Tuning the volume per atom of MoSeS (C2/m) by varying the biaxial strain in the (100) plane

This section finds the biaxial strain in the (100) plane that gives MoSeS (C2/m) a volume per atom of 18.35 Å³, within 0.05 Å³. All runs used SevenNet-0+D3(BJ) as implemented in SevenNet. Only -2, -1, 0, +1 and +2 % are available as settings for the runs.

Starting at 0 %, we obtain 18.88 Å³. The current result is too high. Because stretching a crystal usually gives it more volume, the search moved to −2 %, which gave 18.35 Å³. The search stops here, since the result matches 18.35 Å³ within the tolerance.